Calculations with rigid-ion Morse in LAMMPS are used to find the strain along [100] under uniaxial stress at which the transverse strain of MgZn3O4 (Amm2) comes to 1.012 %, within 0.100 %. The choice is limited to -2, -1, +1 and +2 %, since these are the only settings at which runs can be made.

A first run is made at +2 %. It gives −1.063 %. It is known that a crystal that is stretched in one direction usually shrinks across it. As the value obtained so far is too low, the search moves to +1 %, and the result there is −0.522 %. A linear estimate from the last two results places the target near −1.8 %, so the next run is at −2 %, the closest setting. It gives 0.988 %. This is within the tolerance of the target, so the search ends after three runs.